For W2MoO9 (P-3m1), the question is which strain along [0001] under uniaxial stress brings the transverse strain to −0.34 % within 0.06 %. Calculations with CHGNet 0.3.0 in the chgnet package were used to find out. In practice, runs were possible at the following settings and no others: -1.6, -0.8, +0.8 and +1.6 %.

The first run, at −1.6 %, gives 0.62 %. It is known that a crystal that is stretched in one direction usually shrinks across it. As the result up to this point was too high, this pointed towards +0.8 %, which gave −0.31 %. The result at +0.8 %, −0.31 %, meets the target of −0.34 %, and the search was complete after two runs.